**Searching among crystals that contain oxygen for a target band gap**

In this section I try to find which of 11 crystals that contain oxygen has a band gap of 7.4 eV to within 0.2 eV, calculating the band gap of one candidate after another with GLLB-SC in GPAW 26.7.0. For the structures, I used geometries that had been relaxed earlier with PBE. The mean atomic mass of every candidate is already known and is listed in the table below.

| candidate | structure | mean atomic mass (u) |
|---|---|---|
| Ga2O3 | R3m | 37.5 |
| ZrSiO4 | I4_1/a | 30.6 |
| Ga2O3 | R-3c | 37.5 |
| TaNb2AsO10 | Pm | 43.0 |
| SiPbO3 | cubic perovskite | 56.7 |
| LiNb2AgO6 | R3 | 39.7 |
| Li2O | antifluorite | 10.0 |
| HfO2 | I4_1/amd | 70.2 |
| AlIn2Cu3O6 | C2/m | 45.3 |
| HfTiSi2O8 | P1 | 34.2 |
| SnPbO3 | P4mm | 74.8 |

For crystals that contain oxygen, earlier results indicate that a higher mean atomic mass usually goes together with a smaller band gap. This helped in deciding which candidate to try.

1. I started with Li2O, and its band gap comes out as 9.0 eV.
2. This is too high, so the next candidate should have a higher mean atomic mass: ZrSiO4, with a mean atomic mass of 30.6 u, which gives 7.4 eV.

This meets the target of 7.4 eV within the tolerance, so the search ends with this crystal after two runs.